# A search over share of Sn replaced by Ge for a chosen longitudinal speed of sound of SiSn (zinc blende)

The aim was to find the share of Sn replaced by Ge at which the longitudinal speed of sound of SiSn (zinc blende) reached 5.738 km/s, within 0.080 km/s. This was done with PET-OMAD-S calculations in UPET. Only the settings 0, 25, 50, 75 and 100 % were available for the runs.

The first run, at 100 %, gave 5.923 km/s. Since the first run was at the limit of the range and gave too high a value, every remaining candidate lay on one side of it. The following run used 50 % and returned 5.162 km/s. The target lay between the results at 50 % and 100 %, so the next run was made at 75 %, which gave 5.528 km/s. Although the target of 5.738 km/s fell between the results for the neighbouring settings 75 % and 100 %, both missed it by more than the tolerance. The best of them was 100 %, which gave 5.923 km/s. A linear estimate put the target at about 88 %.